**Screening crystals of space group Pmm2 that contain sulfur by bulk modulus**

The question now is which of 11 crystals of space group Pmm2 that contain sulfur has a bulk modulus of 61 GPa, to within 1 GPa. I calculate the bulk modulus with PET-MAD-S 1.6+D3(BJ) in UPET, one candidate at a time.

The table below lists the mean nearest-neighbour distance of every candidate, taken from earlier calculations.

```json
[
  {"candidate": "Cd3HgSe2S2", "mean nearest-neighbour distance (Å)": 2.570},
  {"candidate": "Cd2Hg2SeS3", "mean nearest-neighbour distance (Å)": 2.557},
  {"candidate": "WMo3Se2S6", "mean nearest-neighbour distance (Å)": 2.422},
  {"candidate": "Mg3CdTe2SeS", "mean nearest-neighbour distance (Å)": 2.581},
  {"candidate": "WMo3S8", "mean nearest-neighbour distance (Å)": 2.404},
  {"candidate": "Zn2Cd2SeS3", "mean nearest-neighbour distance (Å)": 2.423},
  {"candidate": "MgCd3Te2SeS", "mean nearest-neighbour distance (Å)": 2.624},
  {"candidate": "TaReMo2S8", "mean nearest-neighbour distance (Å)": 2.405},
  {"candidate": "Be3HgSe2S2", "mean nearest-neighbour distance (Å)": 2.211},
  {"candidate": "Zn3HgSe2S2", "mean nearest-neighbour distance (Å)": 2.395},
  {"candidate": "Mg4Te2SeS", "mean nearest-neighbour distance (Å)": 2.575}
]
```

For crystals of space group Pmm2 that contain sulfur, I know from earlier results that the bulk modulus mostly falls as the mean nearest-neighbour distance rises. Where I need a lower bulk modulus, I pick a candidate whose mean nearest-neighbour distance is larger.

The first candidate is MgCd3Te2SeS. It gives 46 GPa.

That is too low, so I turn to a crystal with a smaller mean nearest-neighbour distance: Zn2Cd2SeS3, at 2.423 Å. It gives 66 GPa.

Since the value lies above the target, I choose a crystal with a larger mean nearest-neighbour distance. This is Cd2Hg2SeS3 (2.557 Å), which gives 57 GPa.

Let me sum up where the search stands after three runs. Judging by the results and the rule I followed, the mean nearest-neighbour distance I need lies between 2.423 Å and 2.557 Å. No candidate left untried has a mean nearest-neighbour distance in that window. The best I found was 57 GPa, for Cd2Hg2SeS3.